This search targets a lattice parameter c of 10.3781 Å, within 0.0200 Å, for Zr3HfO8 (I-42m), varying the pressure. All runs use SevenNet-l3i5+D3(BJ) in SevenNet 0.13.0. Runs can be performed at 0, 3, 6 and 12 GPa, and at no other setting.

The first run, at 6 GPa, gives 10.2924 Å. It is known that pressure usually shortens the lattice parameters. As the value was too low, the search moved to 3 GPa, and the result was 10.3731 Å. This meets the target within the tolerance. In total, two runs were needed.